Tuning the Debye temperature of SiC (wurtzite) by biaxial strain in the (10-10) plane

My aim in this section is to find the biaxial strain in the (10-10) plane at which SiC (wurtzite) attains a Debye temperature of 1113.6 K, to within 2.0 K. The calculations were done with PBEsol, using Quantum ESPRESSO. The available data are limited to the settings 0, +1.5, +3 and +4.5 %.

The run at 0 %, with which I began, gives 1139.7 K. I began at one end of the range of settings, and the result there was too high. All remaining candidates lie on the opposite side, so the second run uses +3 %. It gives 1115.0 K. The result falls within the tolerance, and two runs were enough to reach it.